Goal: which of 13 crystals that contain gallium has a minimum direct gap of 0.57 eV, within 0.09 eV? Minimum direct gap calculated one candidate at a time, with PBE+rVV10L in VASP 6.6.1. Below is the mean nearest-neighbour distance for every candidate, taken from earlier calculations.

| candidate | mean nearest-neighbour distance (Å) |
|---|---|
| Ga3InTe4 (P3m1) | 2.645 |
| Ga3InSe4 (P3m1) | 2.527 |
| GaN (zinc blende) | 1.964 |
| Al2Ga3As5 (R3m) | 2.475 |
| Ga2AsP (P-4m2) | 2.410 |
| GaAlP2 (R3m) | 2.376 |
| GaAlAs2 (R3m) | 2.475 |
| GaP (zinc blende) | 2.374 |
| GaAs (zinc blende) | 2.478 |
| YGaInN3 (P3m1) | 2.288 |
| ScAlGa2N4 (P-42m) | 1.953 |
| LiGaO2 (P4/mmm) | 1.924 |
| AlGa2N3 (P-3m1) | 2.086 |

Earlier results on crystals that contain gallium: as the mean nearest-neighbour distance rises, the minimum direct gap mostly falls. A larger mean nearest-neighbour distance usually means a smaller minimum direct gap. This guides which candidate to try.

First candidate: AlGa2N3. Minimum direct gap: 2.44 eV.

Over target, so larger mean nearest-neighbour distance next. Candidate Ga3InSe4, mean nearest-neighbour distance 2.527 Å. Result: 0.58 eV.

That matches the target of 0.57 eV. This is the crystal we looked for.